### Finding a crystal with a given density among crystals that contain nitrogen

We look for a crystal with a density of 2.89 g/cm³, allowing 0.30 g/cm³. There are 14 candidates, all crystals that contain nitrogen. The calculations use MACE-MPA-0 in MACE, one candidate at a time. Each candidate's mean atomic mass is known in advance. It is given below.

```
candidate	structure	mean atomic mass (u)
Si3Sn3N8	Pm	39.46
Ti7C2N5	C2/m	30.65
Ca6GaN5	P6_3/mcm	31.69
NbSiN2	P3m1	37.25
Ti3Nb2N5	I4/mmm	39.94
Ta2AlCN2	Pm	71.48
Al2GaB3N6	P3m1	20.01
Ti3GeN4O2	P1	30.43
Sc5InN6	P-6m2	35.30
Hf2TiC2N	I4mm	73.81
LaInN2	P4/mmm	70.44
ScGa3In4N8	Pm	51.59
ZrHf4N5	I4/m	87.52
Ta3Nb5N8	P3m1	69.96
```

Among crystals that contain nitrogen, earlier results link mean atomic mass and density. A higher mean atomic mass mostly means a higher density. We pick candidates on that basis.

1. We begin with ScGa3In4N8 and get 6.02 g/cm³.
2. This is too high, so we need a lower mean atomic mass. Ti3GeN4O2 has 30.43 u. Its result is 3.11 g/cm³.

This crystal fits. The search stops here.